At which share of As replaced by P does VCrAs2 (Pmc2_1) attain a distance to the site's neighbours of 2.5410 Å (tolerance 0.0040 Å)? This is addressed with r2SCAN calculations performed in the unnamed code. Calculations are available only at the following settings: 0, 6.25, 12.5 and 25 %.

The first run, at 12.5 %, gives 2.5286 Å.

Too low. To determine the trend, a second run is made at 0 %, yielding 2.6008 Å.

The results at 0 % and 12.5 % bracket the target. A run at 6.25 %, between them, yields 2.5395 Å.

With this result inside the tolerance, the search concludes after three runs.